Selection of a crystal with a specified Debye temperature from crystals that contain bismuth

It was to be determined which of 13 crystals that contain bismuth has a Debye temperature of 373 K within 7 K. Candidates were calculated one after the other using UPET at the PET-OMat-S+D3(BJ) level.

The mean nearest-neighbour distance of each candidate is known from earlier calculations and is listed below.

```json
[
  {"candidate": "AlInBi2 (P-4m2)", "mean nearest-neighbour distance (Å)": 2.810},
  {"candidate": "Bi5As3Te6 (Pm)", "mean nearest-neighbour distance (Å)": 2.914},
  {"candidate": "ZrTiCo2Bi2 (P-4m2)", "mean nearest-neighbour distance (Å)": 2.617},
  {"candidate": "TiWBi2O8 (C2)", "mean nearest-neighbour distance (Å)": 1.963},
  {"candidate": "SrBiBrO2 (Cmcm)", "mean nearest-neighbour distance (Å)": 2.502},
  {"candidate": "Ag2BiPS4 (C2/m)", "mean nearest-neighbour distance (Å)": 2.599},
  {"candidate": "TaNb2Bi3 (Cm)", "mean nearest-neighbour distance (Å)": 2.852},
  {"candidate": "TaNbBi2 (C2)", "mean nearest-neighbour distance (Å)": 2.850},
  {"candidate": "Mg3Bi2 (P-3m1)", "mean nearest-neighbour distance (Å)": 2.953},
  {"candidate": "Ga12BiSb2As3P6 (P1)", "mean nearest-neighbour distance (Å)": 2.410},
  {"candidate": "SrBiClO2 (Cmcm)", "mean nearest-neighbour distance (Å)": 2.477},
  {"candidate": "Ag2BiAsS4 (C2/m)", "mean nearest-neighbour distance (Å)": 2.663},
  {"candidate": "NaLi5Bi2 (P3m1)", "mean nearest-neighbour distance (Å)": 2.773}
]
```

In earlier results for crystals that contain bismuth, candidates with a larger mean nearest-neighbour distance mostly showed a lower Debye temperature. The search is directed accordingly.

1. For Bi5As3Te6, calculated first, the result was 163 K.
2. A result below the target was obtained, so TiWBi2O8 was selected, having a smaller mean nearest-neighbour distance of 1.963 Å. The calculation gave 375 K.

This crystal meets the tolerance and is recorded as the result of the search, which required two runs.